The aim of this numerical experiment is to find, among 12 crystals of space group Cm, one whose band gap is 4.3 eV within 0.2 eV. The band gap is calculated with PBEsol0 in the unnamed code, one candidate at a time. The crystal structures were taken from an earlier relaxation with PBEsol. The following table lists the mean atomic mass of each candidate, which is already known.

| candidate | mean atomic mass (u) |
|---|---|
| HfTiPb2N4 | 87.1 |
| In3Ag5O4 | 79.0 |
| LuScGa2O6 | 45.5 |
| NbVO5 | 32.0 |
| Sc2AlGaSiO8 | 26.4 |
| In4I2BrCl | 103.6 |
| NbVMn2O7 | 33.2 |
| ScGaO3 | 32.5 |
| TaVO5 | 44.6 |
| InAlN2 | 42.5 |
| ZnCd2HgSe4 | 100.8 |
| LuGaO3 | 58.5 |

Among crystals of space group Cm, a higher mean atomic mass has in earlier results mostly gone together with a smaller band gap. The search uses this to decide which candidate to try.

The first candidate is LuScGa2O6, for which the band gap comes out as 4.9 eV. To bring the value down toward the target, a crystal with a higher mean atomic mass is chosen next: In3Ag5O4, at 79.0 u, which gives 0.2 eV. Because the last result is too low, we move to LuGaO3, whose mean atomic mass of 58.5 u is lower. The calculation yields 4.2 eV. With this value inside the tolerance, the crystal sought has been found, and the search ends after three runs.